This part concerns In4Sb3As (P-43m). Using r2SCAN calculations in the unnamed code, I search for the share of In replaced by Al at which its maximum zone-centre vibration frequency is 309 cm⁻¹, give or take 4 cm⁻¹. I can only run calculations at the following settings: 25, 50, 75 and 100 %.

My first calculation was at 100 %. The result is 358 cm⁻¹. Since the first value, taken at one end of the available settings, was too high, the remaining candidates all lie on a single side. Next comes 75 %, and it gives 337 cm⁻¹. From a straight line through the two most recent points, the target should be near 42 %. Running at 50 %, the closest available setting, gives 320 cm⁻¹. A straight line through the last two runs reaches the target at about 34 %. The nearest available setting is 25 %, which gives 302 cm⁻¹. I found no setting that works. The target of 309 cm⁻¹ falls between the results for 25 % and 50 %, and there is no available setting between these two. Both results miss the tolerance. The closest is 25 %, at 302 cm⁻¹. Interpolating linearly, I estimate that the target would be reached at about 35 %.

The table below lists all the runs I have described so far, in the order I made them.

| share replaced (%) | max. vibration at Γ (cm⁻¹) |
|---|---|
| 100 | 358 |
| 75 | 337 |
| 50 | 320 |
| 25 | 302 |